Which biaxial strain in the plane normal to [001] brings the pressure of KCl (rock salt) to a set value

At which biaxial strain in the plane normal to [001] does KCl (rock salt) have a pressure of 0.38 GPa, within 0.08 GPa? To find out, we run PBEsol calculations in the unnamed code at several settings. Here the available settings are -3, -1.5, -1, +0.5, +1, +1.5, +2 and +2.5 %, and results exist for no others.

The first run, at +1.5 %, gives -0.42 GPa. As the value we have is too low, we use the fact that stretching a crystal lowers the pressure in it to decide where to go next. This points to +0.5 %, for which the calculation gives -0.15 GPa.

A straight line through the last two runs reaches the target at about -1.46 %. The nearest available setting is -1.5 %, which gives 0.54 GPa. On a straight line through the last two points, the target lies at about -1.04 %. The closest setting we can use is -1 %, and there the result is 0.35 GPa. Since this lies within the tolerance of the target value, we stop here, having made four runs in total.